## Finding a crystal with a wanted elastic constant C13 among crystals that contain germanium

Among 17 crystals that contain germanium, I looked for one with an elastic constant C13 of 65.2 GPa, within 3.0 GPa, calculating the elastic constant C13 with PET-MAD-S 1.6 in UPET for one candidate at a time. The table below lists the volume per atom of each candidate, as known from earlier calculations.

| candidate | volume per atom (Å³) |
|---|---|
| CdGePbSe4 (I-4) | 31.97 |
| NbPdGe (P4/nmm) | 16.65 |
| Ge5Pb3 (P3m1) | 28.86 |
| W2Si3Ge (P4mm) | 13.76 |
| ThGeSe (I4/mmm) | 24.27 |
| Ge4Pb7C3 (R3m) | 26.26 |
| Si2Ge7Sn (R3m) | 23.49 |
| HfGe5N8 (R-3m) | 10.49 |
| NbRuGe (P-6m2) | 15.44 |
| Ge9C (R3m) | 20.66 |
| CdGePbS4 (I-4) | 28.36 |
| Zr4CdGeC2 (P-6m2) | 17.46 |
| BaHfGeCl (R3m) | 26.69 |
| Si5GeC4 (R3m) | 12.64 |
| Si4Ge5Sn (I-4m2) | 22.74 |
| W2MoSi3Ge3 (I4mm) | 14.17 |
| GeSn3C2 (P3m1) | 19.59 |

To choose the next candidate, I relied on earlier results for crystals that contain germanium: those with a larger volume per atom mostly show a lower elastic constant C13.

I began with ThGeSe, whose elastic constant C13 came out as 58.7 GPa. To bring the value up, the next crystal needed a smaller volume per atom. I took Si4Ge5Sn, with 22.74 Å³, and the result was 51.4 GPa. The value for Si4Ge5Sn departed from the target rather than approaching it. The volume per atom therefore cannot be all that matters, but the search continued. To bring the value up, the next crystal needed a smaller volume per atom. I took GeSn3C2, with 19.59 Å³, and the result was 52.7 GPa. Since this falls short of the target, I turned to a crystal with a smaller volume per atom, namely NbPdGe (16.65 Å³), and obtained 96.9 GPa. The last two results, taken on a straight line, point to a volume per atom of about 18.76 Å³. With 17.46 Å³, Zr4CdGeC2 comes nearest of the remaining candidates, and its result was 66.3 GPa. This is the crystal I was looking for, so the search ends here.